Here is how I found the thickness of a film with (11-20) faces at which ZrNbC2 (R-3m) has a work function of 3.471 eV, to within 0.005 eV. All runs were done with PBE in GPAW. Bear in mind that the calculations can be set up at 4.9, 6.5, 8.1 and 9.7 Å and at no other settings.

I started at 6.5 Å and got 3.523 eV. This was above the target, but with only one run I could not tell which direction to take, so I tried 4.9 Å next and got 3.662 eV. The change went the wrong way, so I turned around and ran 8.1 Å. That gave 3.480 eV. Going on in the same direction, to 9.7 Å, seemed the natural next step, since the last one had not gone far enough. The result there was 3.468 eV. Since this lies within the tolerance, the search was complete after four runs.